Task: among 11 point defects in crystals that contain lead, locate one whose maximum gap near the Fermi level lies within 0.090 eV of 2.633 eV. Each candidate gets its own PBEsol calculation in the unnamed plane-wave code. For each candidate, the distance to the site's neighbours is already known from earlier calculations. The table collects these values.

| candidate | crystal structure | defect | mean distance to neighbours (Å) |
|---|---|---|---|
| Mg2Pb4Se3S3 | Cm | Cl-doped, cell of 24 atoms | 3.067 |
| PbSb2S3O3 | Cm | Sn-doped, cell of 27 atoms | 2.091 |
| CaMo2PbO8 | I-4 | Ta-doped, cell of 24 atoms | 1.870 |
| BaTi2PbO6 | I4mm | F-doped, cell of 40 atoms | 2.102 |
| PbSbS2Br | C2/m | Cl-doped, cell of 30 atoms | 2.957 |
| WPbO4 | I4_1/a | N-doped, cell of 24 atoms | 1.839 |
| BaSn2PbO6 | Amm2 | 8.33% F | 2.273 |
| Ti3PbO8 | Cmmm | Al-doped, cell of 48 atoms | 1.947 |
| MoPbO4 | I4_1/a | W-doped, cell of 24 atoms | 1.791 |
| PbSe | rock salt | Ru-doped, cell of 54 atoms | 2.557 |
| PbTiO3 | P4mm | Nb-doped, +2% biaxial strain in the (001) plane, cell of 40 atoms | 2.007 |

Within point defects in crystals that contain lead, earlier results show that a larger distance to the site's neighbours mostly means a smaller maximum gap near the Fermi level. The search relies on this rule for these crystals only. The calculation for Cl-doped PbSbS2Br, our first pick, gives 0.966 eV. We need a higher value and turn to Sn-doped PbSb2S3O3, with a smaller distance to the site's neighbours of 2.091 Å. It returns 1.284 eV. Since the value is too low, we try W-doped MoPbO4, which has a smaller distance to the site's neighbours (1.791 Å). Result: 2.597 eV. That matches 2.633 eV, and the search ends with this crystal after three runs.